My question here is simple: what biaxial strain in the (0001) plane brings the in-plane stress of KYS2 (R-3m) to -0.9 GPa, give or take 0.2 GPa? To find out, I ran PBEsol calculations in VASP. Only the following settings could be computed: -1.5, -0.75, +0.75 and +1.5 %.

The first calculation, at +1.5 %, comes out at 1.5 GPa.
So far the value was too high. It is well established that more stretching needs more tensile stress, so the next setting to try was -0.75 %, and it gave -0.8 GPa.
Since this is within the tolerance, there was no need for another run.